## Step by step: setting the density of ZnO2 (Pa-3) with the biaxial strain in the (110) plane

At which biaxial strain in the (110) plane does the density of ZnO2 (Pa-3) reach 5.453 g/cm³? We allow a tolerance of 0.004 g/cm³ and find the answer with PET-OMat-S+D3(BJ) calculations in UPET. We cannot choose any setting we like here. The only ones we can run are -0.5, 0, +0.5 and +1 %.

Our first calculation is at 0 %, and the result is 5.424 g/cm³. The value so far is too low. We know that stretching a crystal usually lowers its density, so the next setting should lie on the side this points to. We try -0.5 %, which gives 5.454 g/cm³.

This is close enough to the target of 5.453 g/cm³, so the search ends after two runs. If we want exactly 5.453 g/cm³, interpolating between the runs gives a setting of about -0.483 %.